The task is to pick out, from 11 sheets that contain tellurium, a crystal whose band gap is 0.48 eV within 0.04 eV. Each candidate is calculated in turn with vdW-DF-C09, using SIESTA.

We already have the mean nearest-neighbour distance of each candidate from earlier calculations. I have listed them here:

```
candidate,form,mean nearest-neighbour distance (Å)
GeBi2Te2Se2,single layer,2.9307
Mo2Te3Se,2 layers,2.6476
GeBi2Te4,single layer,3.0403
InSbTe2Se,single layer,2.9409
ScSbTe2Se,3 layers,2.8895
NiSb2Te4,single layer,2.8575
SrBi2Te4,single layer,3.1575
BiSbTe3,2 layers,3.0646
Mo3SnTe8,single layer,2.8033
WMoTe2S2,2 layers,2.5276
GeBi2Te3Se,single layer,2.9982
```

For sheets that contain tellurium, earlier results suggest that the mean nearest-neighbour distance and the band gap mostly rise together: a larger mean nearest-neighbour distance tends to mean a larger band gap. I chose the candidates with this in mind.

The first calculation, for ScSbTe2Se, gave 0.00 eV.

The result lies below the target. The next candidate was BiSbTe3, with a larger mean nearest-neighbour distance of 3.0646 Å, and it gave 0.50 eV.

That matches the target of 0.48 eV within the tolerance, so this is the crystal I was looking for. It took two runs to find it.